Goal: a minimum direct gap of 1.42 eV, to within 0.09 eV. The candidates are 13 crystals that contain lithium. LDA calculations in GPAW 26.7.0 are run for one at a time. Each crystal structure was first relaxed with PBE+D3(BJ), then used in these calculations.

Known beforehand is the mean atomic mass of each candidate:

| candidate | mean atomic mass (u) |
|---|---|
| LiGaNCl (R3m) | 31.5 |
| LiYNCl (R3m) | 36.3 |
| Li2TeO3 (C2/c) | 31.6 |
| LiNbSb2O6 (P4mm) | 43.9 |
| LiGaCl4 (C2/m) | 36.4 |
| LiAsNF (R3m) | 28.7 |
| LiPNF (R3m) | 17.7 |
| LiInI2Br2 (P2/m) | 89.2 |
| LiSbNF (R3m) | 40.4 |
| LiAlBr4 (Cmmm) | 58.9 |
| LiHf2CuSe5 (Cmcm) | 91.4 |
| LiH2N (Fddd) | 5.7 |
| LiBiNF (R3m) | 62.2 |

The choice is guided by earlier results. In crystals that contain lithium, a higher mean atomic mass mostly comes with a smaller minimum direct gap.

For LiH2N, the first candidate, the calculation gives 3.33 eV. Too high. We move to a higher mean atomic mass and pick LiAlBr4 (58.9 u). The result is 2.11 eV. By a straight line through the last two points, the target needs a mean atomic mass near 89.0 u. LiInI2Br2 is closest, at 89.2 u, and gives 1.48 eV. Close enough. This is the crystal with a result near 1.42 eV, and no more candidates are needed.